This protocol describes a search through 8 crystals of space group Imm2 for a Young's modulus of 288 GPa, within 2 GPa. The candidates are calculated one by one with UPET 0.3.1 at the PET-MAD-S 1.6 level.

The following table gives, for each candidate, the mean nearest-neighbour distance as found in earlier calculations.

```
candidate   mean nearest-neighbour distance (Å)
GeSn5Pb4                                  2.834
ZnHg2Te3                                  2.713
Al5As4P                                   2.427
AlGa2SbAs2                                2.504
TiMo3N2                                   2.087
CdHg4Se4S                                 2.631
Ga5As4P                                   2.420
In5As4P                                   2.609
```

The choice is guided by earlier results for crystals of space group Imm2. In those, crystals with a larger mean nearest-neighbour distance mostly show a lower Young's modulus. The first calculation, for AlGa2SbAs2, gives 90 GPa. The value falls short of the target. A candidate with a smaller mean nearest-neighbour distance is TiMo3N2 (2.087 Å), and its result is 288 GPa. The search is complete: this is the crystal we were after, found after two runs.